Searching among films that contain calcium for a given ionisation energy

In this exercise, the ionisation energy of 8 films that contain calcium is calculated candidate by candidate with r2SCAN in GPAW 26.7.0, until one is found at 8.107 eV within 0.200 eV.

The table below lists the mean nearest-neighbour distance of the candidates, as obtained in earlier calculations.

```
candidate      crystal structure                    film  mean nearest-neighbour distance (Å)
CaSe(001)              rock salt                   8.8 Å                               2.9337
SrCaTe2(110)              P4/mmm                  16.2 Å                               3.2280
CaZnF4(001)               I4_1/a                   8.2 Å                               1.9710
CaCl2(010)                  Pnnm                  19.2 Å                               2.7180
SrCaPCl(110)              P4/mmm                  15.2 Å                               2.8775
CaC2(001)                 I4/mmm                  15.8 Å                               1.6900
CaF2(111)                      –   9 Å, F at the surface                               2.3594
Ca3Cl2F4(111)                  –  9 Å, Cl at the surface                               2.4364
```

Earlier results for films that contain calcium show that those with a larger mean nearest-neighbour distance mostly have a lower ionisation energy. This guides the choice of the next candidate.

The search starts at CaSe(001), whose calculated ionisation energy is 4.991 eV. The result falls short of the target. We therefore turn to CaF2(111), whose mean nearest-neighbour distance is smaller at 2.3594 Å, and obtain 8.560 eV. From a linear estimate based on the last two results, the target should lie at a mean nearest-neighbour distance of about 2.4323 Å. The nearest candidate left is Ca3Cl2F4(111) (2.4364 Å), which gives 8.964 eV. The rule of thumb fails for Ca3Cl2F4(111), whose result lies further from the target. Other factors besides the mean nearest-neighbour distance must play a part. We continue the search. Since the value is too high, the next candidate should have a larger mean nearest-neighbour distance. We choose CaCl2(010) (2.7180 Å), which gives 8.151 eV. This crystal is therefore the one sought, and the search ends here.